# Steering MnCoGe2 (P6/mmm) towards a target density through the share of Co replaced by Ir

At what share of Co replaced by Ir does the density of MnCoGe2 (P6/mmm) reach 8.463 g/cm³, to within 0.100 g/cm³? Calculations with MACE-MPA-0 in MACE 0.3.16 answer the question. Only certain settings are open to the calculations here, namely 0, 33.3, 66.7 and 100 %.

We begin at 0 %, which yields 7.479 g/cm³. The search began at an extreme setting, and the result came out too low. That leaves settings on one side only. Trying 33.3 % next gives 8.420 g/cm³. The result is within the tolerance, so the search finishes after two runs.